This section searches 11 crystals that contain tungsten for one with an effective electron mass of 0.73 mₑ, to within 0.01 mₑ. Candidates are calculated one at a time with LDA in VASP. Before these calculations, the structures were relaxed with a different method, PBE+D3(BJ).

Earlier calculations give the band gap for each candidate, as shown in the following table.

```
candidate,band gap (eV)
Ta2W2O11 (R-3m),2.7
WMoO4 (P-6m2),0.4
W4Te3Se5 (P3m1),0.6
Ta2WMoO11 (R3m),2.6
WMoSeS3 (P3m1),0.7
WSeS (P6_3mc),0.7
W3MoS2O6 (Cm),0.8
W3MoS4O4 (Cm),0.7
WMoSe2S2 (P-6m2),0.8
W3MoO8 (Imm2),0.7
W3MoS6O2 (Cm),0.8
```

Earlier results suggest a useful rule for crystals that contain tungsten: where the band gap is larger, the effective electron mass is mostly larger as well. The search followed this rule in choosing candidates.

Starting with W3MoO8, the calculated effective electron mass is 0.63 mₑ. With the result too low, W3MoS2O6 is chosen next for its larger band gap of 0.8 eV. It gives 0.73 mₑ. With this result the search is complete: this crystal is the one that was looked for, and it took two runs to find it.